### Screening crystals of space group R-3m that contain tellurium for a target minimum optical phonon frequency

Target: a minimum optical phonon frequency of 54.95 cm⁻¹, within 1.00 cm⁻¹, among 8 crystals of space group R-3m that contain tellurium. Each candidate is calculated in turn with PBEsol in VASP.

Each candidate's mean atomic mass is already available, as listed below.

```
candidate  mean atomic mass (u)
NaBiTe2                   121.8
ZnPbTe2                   131.9
RbBiTe2                   137.4
In2TeSe                   109.1
CsBiTe2                   149.3
KBiTe2                    125.8
GaTlTe2                   132.3
LiBiTe2                   117.8
```

In crystals of space group R-3m that contain tellurium, earlier results link a higher mean atomic mass mostly to a lower minimum optical phonon frequency. This trend guides which candidate comes next. First, LiBiTe2 is calculated: 64.00 cm⁻¹. The value is above the target. A candidate with a higher mean atomic mass, NaBiTe2 at 121.8 u, gives 72.17 cm⁻¹. NaBiTe2 takes the result further from the target, contrary to expectation from its mean atomic mass. Other factors matter, and the search continues. Since the value exceeds the target, GaTlTe2 follows, with a higher mean atomic mass (132.3 u) and a result of 54.38 cm⁻¹. This is within tolerance of the target, 54.95 cm⁻¹, so this crystal is the one sought. The search took three runs.